Searching crystals that contain aluminium for a given band gap

Here we have 8 crystals that contain aluminium, and we want the one whose band gap is 0.33 eV, within 0.05 eV. We'll compute band gap candidate by candidate with SCAN in VASP 6.6.1. The atomic positions and cells were relaxed with PBE first.

The table below gives the mean atomic mass for all candidates, known in advance.

```
candidate          mean atomic mass (u)
Sc2AlN3 (I4/mmm)                     26
Al2SbAs (P-4m2)                      63
InAlSb2 (R3m)                        96
GaAlN2 (P3m1)                        31
Al2In3As4P (R3m)                     73
Al2Ga3As3P2 (R3m)                    55
GaAlSb2 (R3m)                        85
AlIn3Sb3N (Pmm2)                     94
```

So to pick the next candidate, we lean on what earlier results show for crystals that contain aluminium: those with a higher mean atomic mass mostly have a smaller band gap.

First up is Sc2AlN3: 0.69 eV.

The value being too high, the search turns to GaAlN2, which has a higher mean atomic mass (31 u). Its calculated value is 2.98 eV.

So GaAlN2 took us further from the target, even though mean atomic mass said otherwise. Mean atomic mass is only a rough guide, and the search continues. Since the result is above the target, we pick InAlSb2 with its higher mean atomic mass of 96 u. That gives 0.32 eV.

So this is the crystal we were looking for.